Screening crystals that contain gallium for a target effective hole mass

Among 11 crystals that contain gallium, which one has an effective hole mass equal to 0.340 mₑ, to within 0.050 mₑ? We answer this by calculating the effective hole mass of candidates in turn, using PBE in VASP 6.6.1. We begin with the band gap of each candidate, known from previous calculations and set out below.

\begin{tabular}{lrr}
\hline
candidate & structure & band gap (eV) \\
\hline
Sc2Ga2InN5 & R-3m & 0.96 \\
AlGa5P6 & Pm & 1.59 \\
AlGa2In3N6 & P1 & 0.78 \\
AlGaTeO6 & P-42\_1m & 1.26 \\
Al2Ga2InP5 & Cm & 1.58 \\
MgGaInO4 & Imma & 2.09 \\
AlGa4N5 & R3m & 1.87 \\
Al4GaSbP4 & Cm & 0.69 \\
ScAl2GaSiO8 & Cm & 3.50 \\
Al2GaInSb4 & Pmm2 & 0.30 \\
Al6GaBAs8 & P-42m & 0.73 \\
\hline
\end{tabular}

For crystals that contain gallium, earlier results indicate that the effective hole mass is mostly larger where the band gap is larger. We let this steer the search.

1. The search opens with Al6GaBAs8, which gives 0.198 mₑ.
2. Too low, so a larger band gap is wanted. We take AlGa2In3N6 (0.78 eV), which yields 0.291 mₑ.

AlGa2In3N6 meets the target with 0.291 mₑ, after two runs.